The question here is which share of Pd replaced by Au brings the lattice parameter b of PdPt4 (R-3m) to 2.8149 Å within 0.0009 Å. It is answered with SevenNet-l3i5 calculations in SevenNet. At settings other than 0, 33.3, 66.7 and 100 %, no runs could be done.

We start at 0 %, which gives 2.8061 Å. With the first run at the limit of the range and its value too low, only the settings on the far side were left to try. 33.3 % came next and gave 2.8147 Å. The result lies close enough to 2.8149 Å to count as a match, and the search stopped here.